### Finding the pressure that gives HfTiMo2O8 (P2/m) a chosen lattice parameter c

We want to find the pressure at which HfTiMo2O8 (P2/m) has a lattice parameter c of 9.32 Å, give or take 0.01 Å. To get there we run r2SCAN calculations in the unnamed code. The list of possible settings is short: 0, 2.5, 5 and 7.5 GPa. Nothing outside that list can be run.

The first run is at 0 GPa, and it gives 9.36 Å. The value so far is too high. We know that pressure usually shortens the lattice parameters, so the next setting should be on the side this points to. That is 5 GPa, and it gives 9.28 Å. A straight line through the last two runs reaches the target at about 2.5 GPa. The nearest setting we can use is 2.5 GPa, and it gives 9.32 Å. This result is close enough to the target of 9.32 Å, which ends the search.